The task is to find the strain along [0001] under uniaxial stress at which Cd2SeS (P3m1) has a volume per atom of 26.848 Å³, allowing a deviation of 0.007 Å³. To do so, we perform calculations with r2SCAN+D4 in VASP. In the present case, a calculation can be run at 0, +0.5, +1 and +1.5 % only.

A first calculation is made at +1 %. The result is 26.936 Å³. The value so far is too high. We know that stretching a crystal usually gives it more volume, so the next setting to try is 0 %. It gives 26.847 Å³. The result meets the target of 26.848 Å³ within the tolerance, and no further runs are needed. Interpolating between the calculated points, we expect exactly 26.848 Å³ at about +0.011 %.